For SiC (zinc blende), the aim is an electron affinity of 2.97 eV, within 0.01 eV, and the thickness of a hydrogen-capped film with (110) faces needed for it is sought through calculations with MS2 in GPAW. Runs could be performed at 6.2, 7.8, 9.3 and 10.9 Å and at no other settings.

The search begins at 10.9 Å, which gives 3.18 eV. With the first run placed at the extreme end of the range and its result too high, the search could only move in one direction. 9.3 Å was therefore tried next, giving 2.97 eV. This meets the target: at 9.3 Å the value is 2.97 eV, after two runs in all.